Which of the 10 crystals that contain indium reaches a band gap of 1.74 eV, within 0.10 eV? We answer this by calculating candidates one at a time with r2SCANh in VASP. The crystal structures were relaxed beforehand with LDA, a different method from the one used for these values. The mean atomic mass is already known for each candidate and is listed in the table below.

| candidate | structure | mean atomic mass (u) |
|---|---|---|
| GaIn2BiO6 | R3 | 60 |
| AlGa2In3N6 | P31m | 50 |
| Al3InN4 | Cmmm | 31 |
| Ga5InBi3As3 | P3m1 | 110 |
| ScIn3O6 | R3 | 49 |
| InAlN2 | P3m1 | 42 |
| GaInSb2 | R3m | 107 |
| Sc3InN4 | Cmmm | 38 |
| Al2GaIn3N6 | P31m | 46 |
| Ga5InAs3P3 | P3m1 | 65 |

We let earlier results guide the search. For crystals that contain indium, those with a higher mean atomic mass have mostly shown a smaller band gap.

The first candidate is ScIn3O6, and its band gap comes out as 3.76 eV. The result is above the target, which points to a crystal with a higher mean atomic mass. Next is GaInSb2 (107 u), giving 0.38 eV. The result is below the target, which points to a crystal with a lower mean atomic mass. Next is Ga5InAs3P3 (65 u), giving 1.19 eV. Since the value is too low, we picked AlGa2In3N6, which has a lower mean atomic mass of 50 u. The result is 1.76 eV. That matches the target of 1.74 eV within the tolerance, and the search ends after four runs.